**Finding the strain along the line at right angles to a shortest lattice vector under uniaxial stress that gives C (single layer) a chosen mean nearest-neighbour distance**

This section finds the strain along the line at right angles to a shortest lattice vector under uniaxial stress at which the mean nearest-neighbour distance of C (single layer) comes to 1.438 Å, within 0.001 Å, using calculations with LCBOP in LAMMPS. Calculations are available only at 0, +1.2, +2.4 and +4.8 %.

The calculation at 0 %, the first in the series, gives 1.420 Å.

The value found up to this point is too low. Stretching a crystal usually moves its atoms apart, so the search moves to +1.2 %, where the result is 1.424 Å.

By a linear estimate from the last two runs, the target lies at about +5.4 %. The closest setting that can be used is +4.8 %, and it gives 1.437 Å.

Since the value is now within the tolerance, no further runs are needed. The search took three runs in all.